# Picking one of the crystals that contain gallium by its elastic constant C44

We have 12 crystals that contain gallium to choose from. We want one with an elastic constant C44 of 44.7 GPa, give or take 2.0 GPa. Each candidate is calculated in turn with r2SCAN+D3(BJ) in GPAW 26.7.0. The table below lists the mean nearest-neighbour distance for every candidate, taken from earlier calculations.

```
candidate  structure  mean nearest-neighbour distance (Å)
Ga2TeSe       P6_3mc                                2.495
GaIn3Se4        P3m1                                2.598
AlGa2Sb3       I-4m2                                2.643
GaInS2         P-6m2                                2.431
GaP         wurtzite                                2.360
GaIn3Te4        P3m1                                2.743
AlGaInP3        P3m1                                2.387
AlGa2P3        I-4m2                                2.361
Ga2TeSe         P3m1                                2.496
GaAs        wurtzite                                2.445
GaBP2          P-4m2                                2.111
GaAlP2         P-4m2                                2.361
```

Among crystals that contain gallium, a larger mean nearest-neighbour distance mostly goes with a lower elastic constant C44, according to earlier results. That helps us pick the next candidate.

1. First candidate: Ga2TeSe (P3m1). Its elastic constant C44 is 9.1 GPa.
2. We are below the target. So we look for a smaller mean nearest-neighbour distance. GaP, at 2.360 Å, gives 45.5 GPa.

So the search ends here, after two runs. This is the crystal we wanted.